Calculations with VASP, using PBEsol, are employed to determine the biaxial strain in the (001) plane at which the mean nearest-neighbour distance of Sn2P2O7 (P2_1/c) equals 1.6363 Å to within 0.0006 Å. Calculations are, however, available only at -1.5, 0, +1.5 and +3 %, so the answer must be drawn from these settings alone.

A first calculation at +3 % produces 1.6476 Å. It is known that stretching a crystal usually moves its atoms apart. As the result obtained so far is too high, the search moves accordingly to 0 %, where the value is 1.6403 Å. A straight line through the last two runs reaches the target at about -1.6 %. The nearest available setting is -1.5 %, which gives 1.6364 Å. The result lies within the tolerance, so no further runs are needed.